## Which uniaxial strain along x gives ZnGeP2 (chalcopyrite) the wanted pressure

The question here is which uniaxial strain along x brings the pressure of ZnGeP2 (chalcopyrite) to -1.54 GPa, within 0.10 GPa. I ran PBEsol in the unnamed code to find it. The available runs cover +0.75, +1.5, +2.25 and +3 % and nothing in between.

My first calculation is at +1.5 %. It gives -1.20 GPa.
At this point the value was too high, and it is known that stretching a crystal lowers the pressure in it. Following that, I tried +2.25 %, which gave -1.77 GPa.
No available setting hits the target of -1.54 GPa within the tolerance. It lies between the results of +1.5 % and +2.25 %, which are next to each other. Of these two, +2.25 % comes closest, giving -1.77 GPa. By a straight line between them, the target would be reached at about +1.95 %.